**Search over strain along [001] under uniaxial stress for a wanted density of BaSrTi2O6 (P4/mmm)**

For BaSrTi2O6 (P4/mmm), the strain along [001] under uniaxial stress was sought at which the density equals 5.50 g/cm³, within 0.01 g/cm³. The answer was obtained from rigid-ion Morse calculations in LAMMPS. Runs can only be carried out at the following settings: -3, -1.5, 0, +1.5 and +3 %.

A value of 5.56 g/cm³ was obtained from the first run, at 0 %.

The run so far gave a value that is too high, and stretching a crystal usually lowers its density. This points towards +3 %, which was run next and gave 5.50 g/cm³. This lies within the tolerance, and the search was stopped after two runs.